We sought, among 10 crystals of space group P3m1, a crystal with a density of 5.117 g/cm³, within 0.100 g/cm³. The density was calculated for one candidate at a time with rVV10 in the unnamed plane-wave code.

Known values of mean atomic mass for the candidates are collected in the table below.

```
candidate   mean atomic mass (u)
TiMo3Se3S5                  61.1
NbWTe2SeS                  107.2
WSnTeSeS2                   95.5
WTeS                       114.5
Ga3InSe4                    80.0
WMoTe3S                    115.8
PTeI                        95.2
In8WSe6S                   100.5
Al3B5P2N6                   17.6
Re2TeS3                     99.4
```

Earlier results for crystals of space group P3m1 show that those with a higher mean atomic mass mostly have a higher density, and this trend was used to guide the choice of candidates.

1. We began with WSnTeSeS2, obtaining a density of 6.724 g/cm³.
2. Being above the target, this result points to a lower mean atomic mass. Ga3InSe4, with 80.0 u, was therefore calculated next and gives 4.955 g/cm³.
3. As the result falls short of the target, we turned to PTeI, whose mean atomic mass is higher (95.2 u). The calculated value is 5.162 g/cm³.

This is the crystal sought, identified after three runs.